At which biaxial strain in the (001) plane does the in-plane stress of Na2S (antifluorite) reach 0.48 GPa, within 0.10 GPa? We answer this with calculations using PBE in GPAW. Runs are available at -1.6, -0.8, +0.8 and +1.6 % and at no other settings.

We start at -0.8 % and get -0.50 GPa. A value that is too low can be corrected with some basic physics: more stretching needs more tensile stress. So we move to +1.6 %. This gives 0.94 GPa. From a linear estimate through the last two runs we get about +0.83 %, so we run at the nearest available setting, +0.8 %. It gives 0.48 GPa. This result is close enough to the target, so the search stops after three runs.

To close this part, the following table gathers all the runs in the order they were carried out.

```
strain (%)  in-plane stress (GPa)
-0.8                        -0.50
1.6                          0.94
0.8                          0.48
```